The task is to identify which of 11 crystals that contain titanium reaches a transverse speed of sound of 3.78 km/s within 0.10 km/s. Calculations with SevenNet-0 in SevenNet 0.13.0 treat one candidate at a time.

The volume per atom of the candidates, as obtained in earlier calculations, is summarised in the following table.

| candidate | volume per atom (Å³) |
|---|---|
| Ti5NbN6 (P-3m1) | 9.860 |
| HfTiMo2Si8 (P2) | 14.437 |
| Ti4WN5 (Immm) | 9.715 |
| ZrTiN2 (P4/mmm) | 11.099 |
| Ti6AlSn (P-3m1) | 17.379 |
| Ti2CN (P4/mmm) | 9.854 |
| BaCaTi4Pb2O12 (Amm2) | 13.918 |
| HfTi3Mn4 (Fmmm) | 14.121 |
| TiIr2RuO8 (Cmm2) | 10.926 |
| Ti2CoNi2Si4 (P3m1) | 13.816 |
| TiSiO4 (I4_1md) | 9.287 |

For crystals that contain titanium, earlier results indicate that the volume per atom and the transverse speed of sound mostly move in opposite directions: a larger volume per atom tends to accompany a smaller value of transverse speed of sound. The choice of candidates follows this.

For Ti2CN, the first candidate, the calculation gives 5.57 km/s.

Too high a value calls for a larger volume per atom, so Ti2CoNi2Si4 (13.816 Å³) follows. It gives 1.71 km/s.

A straight line through the previous two results reaches the target at a volume per atom of about 11.691 Å³. Calculating ZrTiN2, the closest remaining candidate at 11.099 Å³, gives 4.29 km/s.

The search ends without a match. According to the results obtained and the rule guiding the search, the wanted crystal should have a volume per atom between 11.099 Å³ and 13.816 Å³, yet no candidate still untried falls in this range. The nearest value, 4.29 km/s, belongs to ZrTiN2.